We want to find the pressure at which ZnHgS2 (R3m) has a lattice parameter a of 4.008 Å, give or take 0.010 Å. To get there, we run PBE in VASP 6.6.1. Keep in mind that the choices are 0, 2, 4 and 6 GPa. We can't do a run at any other setting.

First try: 0 GPa, which gives 4.029 Å. We know that pressure usually shortens the lattice parameters. With the current value too high, the sensible next step is 4 GPa, and that gives 3.937 Å. The target lies between the results at 0 GPa and 4 GPa, so we try 2 GPa, which sits between them. It gives 3.980 Å. So the search ends without a match. The settings 0 GPa and 2 GPa sit next to each other and bracket 4.008 Å, yet both miss the tolerance. The best we have is 0 GPa with 4.029 Å, and interpolating linearly puts the target at roughly 0.9 GPa.